## Finding the strain along [0001] under uniaxial stress that gives BaTiO3 (P6_3/mmc) a chosen minimum direct gap

The question is at which strain along [0001] under uniaxial stress the minimum direct gap of BaTiO3 (P6_3/mmc) reaches 1.754 eV, within 0.007 eV. We answer it with PBE calculations in the unnamed plane-wave code. Keep in mind that calculations are possible at -2, -1, 0, +1 and +2 % and at no other settings.

We begin with 0 %, which yields 1.833 eV. The result lies above the target. Since one run gives no direction, we probe at +1 % and get 1.864 eV. A straight line through the last two runs reaches the target at about -2.5 %. The nearest available setting is -2 %, which gives 1.759 eV. With 1.759 eV at -2 %, the target of 1.754 eV is reached. In total, three runs were needed.